## Share of Ga replaced by In as a control on the density of Ga2S3 (Cc)

This search targets a density of 4.093 g/cm³, within 0.030 g/cm³, for Ga2S3 (Cc). The variable is the share of Ga replaced by In, and r2SCAN calculations in VASP 6.6.1 supply each value. We restrict the runs to 0, 25, 50, 75 and 100 %, and no intermediate settings are computed.

The first run, at 0 %, gives 3.574 g/cm³.

The initial run, at the extreme setting, undershoots. Since nothing lies further out, the search continues inward with 25 %, which returns 3.748 g/cm³.

The linear estimate from the last two runs points to about 75 %. We run the nearest available setting, 75 %, and obtain 3.918 g/cm³.

We continue in the same direction to 100 %, since the last step did not go far enough. It gives 4.107 g/cm³.

The value now falls within the tolerance, which ends the search after four runs.

An interpolation between the runs locates exactly 4.093 g/cm³ near 98.1 %.